**Matching a wanted band gap within crystals of space group C2**

We look for a crystal with a band gap of 7.058 eV, give or take 0.300 eV, among 13 crystals of space group C2. Each candidate is calculated in turn with r2SCAN in Quantum ESPRESSO 7.5. Structural relaxation was done beforehand with PBEsol.

The mean atomic mass is known beforehand for all candidates and is given in the following table.

| candidate | mean atomic mass (u) |
|---|---|
| CsRbLa2Si8 | 60.1 |
| NaCuH2O2 | 20.1 |
| MgZn2Cd3O6 | 49.0 |
| TiSiO4 | 23.3 |
| CsCdI2Br | 115.8 |
| SiC2O6 | 16.5 |
| Sc4N3F3 | 27.9 |
| MgZn5O6 | 37.3 |
| LaScSi2O7 | 32.0 |
| TiSi2O6 | 22.2 |
| V2ZnO6 | 29.3 |
| Y4N3F3 | 45.5 |
| Si2CO6 | 18.2 |

In crystals of space group C2, as earlier results show, the band gap mostly decreases as the mean atomic mass becomes higher. This served as our guide in the search. For MgZn2Cd3O6, the first candidate, the calculated band gap is 0.702 eV. The result is below the target. We therefore pick SiC2O6, whose mean atomic mass is lower at 16.5 u, and obtain 7.740 eV. The next candidate is chosen with a straight line through the last two results, which meets the target at a mean atomic mass of about 19.6 u. This is closest to NaCuH2O2 (20.1 u), which gives 0.000 eV. Too low, so we move to a lower mean atomic mass. The candidate Si2CO6 has 18.2 u and gives 6.872 eV. This is the crystal we were looking for, so the search ends here.